Calculations with rev-vdW-DF2 in VASP 6.6.1 were used to establish the biaxial strain in the (100) plane at which SnCl2 (Pnma) attained an effective hole mass of 1.13 mₑ, with a tolerance of 0.01 mₑ. The grid of settings comprised 0, +1.5, +3 and +4.5 % only.

A first calculation was made at 0 % and gave 1.41 mₑ. The starting run was made at the end of the available range, and its value was too high. Only settings on one side were left, and +3 % was tried next. It gave 1.29 mₑ. The last step had moved in the right direction but not far enough, so the next run was made further on, at +4.5 %. It gave 1.13 mₑ. This lay close enough to the target of 1.13 mₑ, and the search stopped after three runs.